# Locating a crystal with a set elastic constant C33 among crystals that contain phosphorus

Among 12 crystals that contain phosphorus, an elastic constant C33 of 130.31 GPa, within 5.00 GPa, is sought. Each candidate is calculated in turn with SevenNet-0 in SevenNet 0.13.0.

For each candidate, the formation energy from earlier calculations is:

```
candidate    structure  formation energy (eV/atom)
GaIn2As2P         P3m1                       −0.26
SmB5P             P4mm                       −0.40
Al5SbP2N2          R3m                       −0.49
Th2BiPTe2        P-4m2                       −1.01
Mg2SiSnP4          I-4                       −0.38
Ga5SbP4          I-4m2                       −0.34
Al2Ga5Sb4P3        R3m                       −0.25
YPbPS           P4/mmm                       −1.05
Ga2SbP           P-4m2                       −0.23
Nb4BP2C          P-3m1                       −0.85
CaMnIrP2         I-4m2                       −0.84
CaMnFeP2         I-4m2                       −0.83
```

Within crystals that contain phosphorus, earlier results show formation energy and elastic constant C33 mostly moving in opposite directions, a higher formation energy with a lower elastic constant C33. This guides the search.

1. The search starts with SmB5P, which gives 53.50 GPa.
2. The value lies below the target, so CaMnFeP2 is chosen for its lower formation energy, −0.83 eV/atom. It yields 63.03 GPa.
3. The result lies below the target, so YPbPS is tried next, as its formation energy is lower (−1.05 eV/atom). It gives 147.99 GPa.
4. Drawing a straight line through the two most recent results points to a formation energy of roughly −1.00 eV/atom. Among the candidates left, Th2BiPTe2 lies closest, at −1.01 eV/atom, and its calculation returned 105.93 GPa.

The search ended without a match. From the results and the search rule, the wanted crystal should have a formation energy between −1.05 eV/atom and −1.01 eV/atom, but no untried candidate falls in that range. The closest result was that of YPbPS, at 147.99 GPa.